**A crystal with a set band gap among crystals of space group P3m1 that contain sulfur**

This search looks for a band gap of 1.89 eV, within 0.03 eV, among 10 crystals of space group P3m1 that contain sulfur, calculating one candidate at a time with G0W0@PBE in VASP 6.6.1. Structures come from a prior relaxation with PBE.

Each candidate's mean atomic mass is known in advance and listed below.

```
candidate,mean atomic mass (u)
Mg3TeSeS,52
Zn2SeS,60
Ca2Zn2SeS3,48
CsLiSO,47
RbLiSO,35
Zn2Cd2SeS3,66
ZnCd2S3,64
Zn4TeSeS2,67
Mg2SeS,40
KLiSO,24
```

Among crystals of space group P3m1 that contain sulfur, earlier results link a higher mean atomic mass to a smaller band gap in most cases. The search uses this.

The search starts with RbLiSO, which gives 2.76 eV.

This is too high, so the next candidate has a higher mean atomic mass: Ca2Zn2SeS3, at 48 u. It gives 2.64 eV.

Above the target. Next is Zn2SeS, whose mean atomic mass is higher at 60 u, giving 2.43 eV.

The value exceeds the target, which points to a higher mean atomic mass. Zn4TeSeS2, with 67 u, gives 0.97 eV.

A straight line through the last two results puts the target at a mean atomic mass of about 63 u. Of the remaining candidates, ZnCd2S3 comes nearest, at 64 u, and gives 1.89 eV.

This crystal is the one sought, and the search ends.